The biaxial strain in the (100) plane that gives Mg2SiSnN4 (I-4) a chosen density

Here, PET-OMat-S calculations in UPET locate the biaxial strain in the (100) plane that gives Mg2SiSnN4 (I-4) a density of 4.137 g/cm³ to within 0.006 g/cm³. Runs are possible at -1.5, -0.75, 0, +0.75 and +1.5 % only.

A first run at 0 % returns 4.169 g/cm³. The current value is too high. It is known that stretching a crystal usually lowers its density. This points the search to +0.75 %, and the run there gives 4.139 g/cm³. The value falls within the tolerance of the target, which ends the search.